## Screening crystals of three elements for a target formation energy

We search 14 crystals of three elements for a formation energy of −0.32 eV/atom, allowing 0.06 eV/atom. The candidates are calculated one after another with PBE, using VASP. We begin from earlier calculations, which give the following mean nearest-neighbour distance for the candidates.

| candidate | structure | mean nearest-neighbour distance (Å) |
|---|---|---|
| Cd2BiCl | P-6m2 | 2.9248 |
| HgIrO3 | Cmcm | 2.1033 |
| BaAg2Se2 | I4/mmm | 2.9246 |
| Hf3Si3N8 | P-6 | 1.8365 |
| Zn3Sn2O5 | R3m | 2.0653 |
| MnHgTe2 | P-4m2 | 2.7748 |
| HfVO4 | P-42_1m | 1.9550 |
| Sc5Al3N8 | Pm | 2.1381 |
| YAl4N5 | I4/m | 1.9882 |
| GaHO2 | Pmn2_1 | 1.3940 |
| ZrHf2C3 | I4/mmm | 2.3210 |
| TiNbMo2 | P2/m | 2.7394 |
| Al3Ni2Cu3 | P-6m2 | 2.3985 |
| SiGeSn2 | Cm | 2.5533 |

For crystals of three elements, earlier results show that mean nearest-neighbour distance and formation energy mostly rise together: a larger mean nearest-neighbour distance usually means a higher formation energy. The choice follows from this.

We begin with YAl4N5. Its formation energy comes out as −1.12 eV/atom.

Since the value is too low, we choose Al3Ni2Cu3, whose mean nearest-neighbour distance is larger, at 2.3985 Å. Its result is −0.28 eV/atom.

No further crystals need to be checked, since this one is within the tolerance of the target.